**Screening crystals of two elements for bulk modulus**

Calculations with PBEsol in VASP 6.6.1 determine the bulk modulus of 15 crystals of two elements, one at a time, until one comes to 201 GPa, within 7 GPa.

For each candidate, the mean nearest-neighbour distance is known from earlier calculations:

| candidate | structure | mean nearest-neighbour distance (Å) |
|---|---|---|
| In2Se3 | Imm2 | 2.5673 |
| HgTe | wurtzite | 2.8215 |
| WGe | WC type | 2.5626 |
| Nb3Mo | Fm-3m | 2.7945 |
| BP | wurtzite | 1.9524 |
| In2Ir | I4/mcm | 2.7759 |
| Ni3Se2 | R32 | 2.3392 |
| AlCu | P2/m | 2.5399 |
| LuMg | CsCl type | 3.1856 |
| Ca2Sb | I4/mmm | 3.1734 |
| CoN | zinc blende | 1.8176 |
| LiAg3 | Cu3Au type | 2.8238 |
| Co3Pd | Cu3Au type | 2.5389 |
| LaAg | CsCl type | 3.2496 |
| Al2O3 | R-3 | 1.8537 |

For crystals of two elements, earlier results link the mean nearest-neighbour distance to the bulk modulus: where the mean nearest-neighbour distance is larger, the bulk modulus is mostly lower. The choice of candidates follows this.

1. The first candidate is BP, with a bulk modulus of 170 GPa.
2. With the value too low, the next candidate is CoN, with a smaller mean nearest-neighbour distance (1.8176 Å). It yields 279 GPa.
3. A linear estimate from the last two results gives a mean nearest-neighbour distance of about 1.9141 Å. Of the remaining candidates, Al2O3 (1.8537 Å) is closest. It yields 199 GPa.

This crystal meets the target of 201 GPa, so the search stops here.